The aim is to find the biaxial strain in the (001) plane at which the density of states near the Fermi level of Zr2Ni (I4/mcm) reaches 1.121 states/eV per atom, within 0.006 states/eV per atom. This is determined by calculations with BLYP in SIESTA. Runs can be performed at -1.6, -0.8, 0, +0.8 and +1.6 %, and at no other setting.

Starting at +0.8 %, the calculation returns 1.189 states/eV per atom.

The result exceeds the target. To establish the direction, a second run is made at -0.8 %. It gives 1.121 states/eV per atom. The deviation from the target is within the tolerance. The search therefore ends.